Target: a band gap of 1.530 eV, within 0.200 eV. The candidates are 14 crystals of space group C2. Their band gap is calculated one by one with PBEsol in CP2K.

Earlier calculations give the volume per atom of each candidate. The table lists them.

| candidate | volume per atom (Å³) |
|---|---|
| Cu4PdSn | 13.81 |
| Al2In4B2Sb3As5 | 25.40 |
| KLiTaNbO6 | 13.77 |
| TiGe2O6 | 14.91 |
| Ga2In3As5 | 26.44 |
| Si3Ge5Pb2 | 25.65 |
| Al2Ag2SeS3 | 21.74 |
| GeC3O8 | 8.97 |
| SiGe3Sn2N8 | 12.37 |
| AgAu2Pt3 | 15.93 |
| Si2Ge3SnN8 | 11.53 |
| LaYNb2O8 | 12.94 |
| Ga2In3Sb5 | 33.03 |
| Ga2In3P5 | 23.47 |

Among crystals of space group C2, a larger volume per atom mostly goes with a smaller band gap. Earlier results show this. The choice of candidate follows from it.

The search starts with SiGe3Sn2N8. The result is 1.090 eV. The result is below the target. So a crystal with a smaller volume per atom comes next: Si2Ge3SnN8, at 11.53 Å³. It yields 1.634 eV. It matches the target of 1.530 eV. The search stops after two runs.